Biaxial strain in its plane as a means of setting the maximum zone-centre phonon frequency without LO shift of WS2 (single layer)

We seek the biaxial strain in its plane at which the maximum zone-centre phonon frequency without LO shift of WS2 (single layer) equals 447 cm⁻¹ to within 1 cm⁻¹. The calculations use PBEsol as implemented in GPAW 26.7.0. Runs are limited to -2, -1, 0, +1 and +2 %, and no intermediate settings are available.

A first calculation is made at -1 % and gives 443 cm⁻¹. As the result is too low and the direction of change is not yet known, a second calculation follows at -2 %. It yields 447 cm⁻¹. The target value is thus reached within the tolerance, and the search ends at this point.